## Pressure as a control on the minimum optical phonon frequency of AlGaB2N4 (R3m)

At which pressure does the minimum optical phonon frequency of AlGaB2N4 (R3m) come to 136.10 cm⁻¹, within 0.70 cm⁻¹? We answer this with r2SCAN calculations in VASP. Runs are available at 0, 3, 6 and 9 GPa and at no other setting.

The search begins at 9 GPa, which gives 124.65 cm⁻¹. Because the first run sits at an extreme setting and falls short of the target, every remaining candidate lies on one side of it. The next run uses 6 GPa and yields 130.41 cm⁻¹. From the last two runs, a linear estimate puts the target at about 3.0 GPa. The run at 3 GPa, the nearest available setting, returns 135.74 cm⁻¹. This is within the tolerance, so the search ends.

The table below lists every run described above, in the order we carry them out.

\begin{tabular}{lr}
\hline
pressure (GPa) & min. optical phonon at Γ (cm⁻¹) \\
\hline
9 & 124.65 \\
6 & 130.41 \\
3 & 135.74 \\
\hline
\end{tabular}